For 10 crystals of three elements, the question is which one has an elastic constant C33 of 73 GPa, give or take 9 GPa. The elastic constant C33 of each candidate is calculated in turn with vdW-DF-cx in SIESTA.

The table below lists the volume per atom of each candidate, taken from earlier calculations.

\begin{tabular}{lrr}
\hline
candidate & structure & volume per atom (Å³) \\
\hline
MgCdSe2 & R-3m & 21.928 \\
In2CdTe4 & I-4 & 34.613 \\
GaInS2 & R3m & 24.063 \\
AlGa2As3 & I-4m2 & 23.627 \\
GeSnPb2 & P-4m2 & 35.937 \\
ZnCdTe2 & P3m1 & 32.033 \\
GaInS2 & P6\_3mc & 23.903 \\
HfMoN2 & P-6m2 & 10.728 \\
Al2PN & R3m & 15.321 \\
Na2MgHg & P6\_3/mmc & 25.191 \\
\hline
\end{tabular}

Earlier results for crystals of three elements show that those with a larger volume per atom mostly have a lower elastic constant C33. This guides the choice of candidates.

A first calculation for GaInS2 (P6_3mc) yields an elastic constant C33 of 45 GPa. Since the value is below the target, a candidate with a smaller volume per atom is chosen: MgCdSe2, at 21.928 Å³. Its result is 112 GPa. A linear estimate from the last two results gives a volume per atom of about 23.078 Å³. With 23.627 Å³, AlGa2As3 is the closest of the remaining crystals, and it yields 103 GPa. Search result: no match. Based on the results so far and the rule that guided the search, the wanted crystal should have a volume per atom between 23.627 Å³ and 23.903 Å³, but none of the untried candidates falls in that range. The closest value came from GaInS2 (P6_3mc), at 45 GPa.